Which of 14 crystals of three elements has a band gap of 6.0 eV, to within 0.3 eV? The band gap is calculated with PBE0@PBE in GPAW, one candidate at a time. All geometries were taken from earlier relaxations with PBEsol.

The mean atomic mass of each candidate is already known and is given in the table below.

| candidate | mean atomic mass (u) |
|---|---|
| KTaO3 (cubic perovskite) | 53.61 |
| SrSnS3 (Pnma) | 60.50 |
| Si5CN8 (I-4) | 18.89 |
| K8Te3Se (Pm-3m) | 64.55 |
| K2SiF6 (Fm-3m) | 24.47 |
| SrSnO3 (cubic perovskite) | 50.87 |
| Ga3AlN4 (P-43m) | 36.52 |
| KNbO2 (P6_3/mmc) | 41.00 |
| ZrGeO4 (Cmmm) | 37.98 |
| Al5GaP6 (Pm) | 32.54 |
| Na2HCl (R-3m) | 20.61 |
| RbMgF3 (P6_3/mmc) | 33.35 |
| Zr3HfO8 (C2/m) | 48.35 |
| Zn4CdSe5 (R3m) | 76.88 |

For crystals of three elements, earlier results indicate that the band gap is mostly smaller where the mean atomic mass is higher. We let this steer the search. We begin with Al5GaP6, and its band gap is found to be 2.9 eV. The result is below the target. The next candidate should have a lower mean atomic mass, and Na2HCl, at 20.61 u, gives 5.8 eV. With this result we have found the crystal sought, and the search ends.